Among 9 crystals of three elements, one with a net spin moment per atom of 0.292 μB is wanted. Results within 0.060 μB count as a match. The net spin moment per atom comes from r2SCAN+D3(BJ)-ATM calculations in the unnamed plane-wave code, done for one candidate after another.

We begin with known values. The following table gives the mean nearest-neighbour distance of each candidate from earlier calculations.

```
candidate	structure	mean nearest-neighbour distance (Å)
DyZnTl	P6_3/mmc	2.8728
Ir3WO8	Immm	1.9589
Mg4VO5	I4/m	2.0819
Ti3WO8	Immm	1.9575
GaCuO2	P3m1	1.8876
VPO4	Cmcm	1.6003
NaNdS2	R-3m	2.8489
MgTiPt2	P4/mmm	2.7374
GdZnTl	P6_3/mmc	2.8891
```

Earlier results for crystals of three elements show a trend. Those with a larger mean nearest-neighbour distance mostly have a larger net spin moment per atom. We use this to guide the choice.

For the first run, I chose GdZnTl. Its calculated net spin moment per atom is 2.499 μB.

The value lies above the target. A crystal with a smaller mean nearest-neighbour distance is therefore next. This is VPO4, at 1.6003 Å. The result is 0.333 μB.

The result lies within the tolerance. This crystal is the answer, found after two runs.